We're searching for the biaxial strain in the (10-10) plane that gives YScAlN3 (P3m1) a density of 5.043 g/cm³, plus or minus 0.008 g/cm³, by running PET-MAD-S 1.6 in UPET at several settings. Runs exist for -2.4, -1.6, -0.8 and 0 %. Those are the only settings we can pick from.

The first run, at 0 %, gives 4.941 g/cm³.

The value so far is too low. We know that stretching a crystal usually lowers its density, so the next setting should lie on the side that corrects this. That points to -1.6 %, which gives 5.045 g/cm³.

This is close enough to the target of 5.043 g/cm³, and we can stop.

Interpolating between the runs, we'd hit exactly 5.043 g/cm³ at about -1.569 %.